The goal is a maximum zone-centre phonon frequency without LO shift of 338.92 cm⁻¹, within 3.00 cm⁻¹, for Rh3Si2 (P-3m1). The setting to adjust is the biaxial strain in the (0001) plane, and each run uses PBEsol in the unnamed plane-wave code. The settings that can be run are -2, -1, 0, +1 and +2 %, and nothing in between.

The search begins at 0 %, which gives 370.07 cm⁻¹. This is too high, and a single run does not show which way to go, so a second run is made at -2 %. It gives 399.21 cm⁻¹. Drawing a straight line through the last two results gives an estimate of about +2.1 %. We run at +2 %, the nearest available setting, and get 337.70 cm⁻¹. The target of 338.92 cm⁻¹ is now met within the tolerance, and the search is complete.